Band gap of Al2O3 (corundum) as a function of biaxial strain in the plane normal to [001]

The aim is to find the biaxial strain in the plane normal to [001] at which the band gap of Al2O3 (corundum) reaches 6.17 eV, within 0.04 eV. This is determined by calculations with LDA in the unnamed plane-wave code. Runs can be carried out at 0, +0.75, +1.5 and +2.25 % only.

At +2.25 %, the starting point, the calculation returns 5.72 eV. At the extreme setting used first, the computed value is too low. The remaining settings lie on a single side, and +1.5 % is taken next. It gives 5.96 eV.

On a linear estimate from the last two runs, the target lies near +0.84 %. The closest setting available is +0.75 %, and the result there is 6.19 eV. This is sufficiently close to 6.17 eV, and the search concludes at this point.